This section looks at the lattice parameter c of Na2TaNbO6 (Pmm2). We look for the pressure where it equals 4.011 Å, within 0.005 Å. All runs use r2SCAN in VASP 6.6.1. The runs are limited to 0, 3, 6, 9 and 12 GPa.

We start at 3 GPa. The result is 3.971 Å.

It is known that pressure usually shortens the lattice parameters. The current value is too low, so the next setting was 0 GPa. This run gave 4.009 Å. This is within the tolerance, and the search is finished.